The question here was which of the 14 crystals of space group P-3m1 reaches an elastic constant C44 of 61.3 GPa to within 6.0 GPa. I used PET-OMat-S in UPET 0.3.1 and calculated the candidates one after the other. From earlier calculations, I already knew the mean nearest-neighbour distance of each candidate. These values are listed here:

| candidate | mean nearest-neighbour distance (Å) |
|---|---|
| Sr2MgS3 | 2.86 |
| LiCu4S4 | 2.27 |
| Ni2Bi3 | 2.75 |
| In2Au9Sn | 2.98 |
| Al6Co2RhIr3 | 2.54 |
| Hf4Al2CN | 2.43 |
| Ni3Pd | 2.52 |
| Co5AuSn6 | 2.56 |
| Hf2VO6 | 2.13 |
| InCuSn2 | 2.78 |
| NaLiHg2Te2 | 3.13 |
| In3Co2Ni | 2.71 |
| Nb2N3 | 1.86 |
| Ni3RuSi2 | 2.37 |

For crystals of space group P-3m1, earlier results suggest that the elastic constant C44 is mostly lower when the mean nearest-neighbour distance is larger. I used this rule to pick candidates. My first calculation was for InCuSn2, with a result of 17.4 GPa. Because the result was too low, I looked for a smaller mean nearest-neighbour distance and chose Al6Co2RhIr3 at 2.54 Å. I got 75.1 GPa. I drew a straight line through my last two results, which reaches the target at a mean nearest-neighbour distance of roughly 2.60 Å. I therefore chose Co5AuSn6, whose mean nearest-neighbour distance is 2.56 Å, and got 61.5 GPa. This crystal is the one I was looking for, so the search ended there.